Among 9 crystals that contain oxygen, one with a minimum direct gap of 2.39 eV, within 0.20 eV, is sought. The minimum direct gap is obtained with G0W0@PBE in VASP, one candidate per run. Before the present calculations, each structure was relaxed with r2SCAN+rVV10.

The candidates and their known mean atomic mass are as follows.

```
candidate  structure  mean atomic mass (u)
CdH2O2         P-3m1                  29.3
Ge2OF2          C2/m                  39.9
Sn2OF2          C2/m                  58.3
BaO           P4/nmm                  76.7
PbO           P4/nmm                 111.6
GeSnO2          P4mm                  55.8
MgH2O2         P-3m1                  11.7
GeO           P4/nmm                  44.3
CO2           rutile                  14.7
```

The candidates are crystals that contain oxygen. For such crystals that contain oxygen, earlier results link a higher mean atomic mass with a smaller minimum direct gap in most cases. The choice relies on this link. GeSnO2 is calculated first and gives 2.61 eV. The value exceeds the target, so the search moves to a higher mean atomic mass. Sn2OF2, at 58.3 u, gives 3.60 eV. The result for Sn2OF2 moved away from the target, against the rule of thumb, so mean atomic mass alone does not decide the outcome. The search continues. To bring the value down, BaO is calculated next, with a higher mean atomic mass of 76.7 u. It yields 4.69 eV. The rule of thumb fails for BaO, whose result lies further from the target. The mean atomic mass is thus not decisive on its own, and further candidates are calculated. To bring the value down, PbO is calculated next, with a higher mean atomic mass of 111.6 u. It yields 2.32 eV. This crystal meets the target, which ends the search.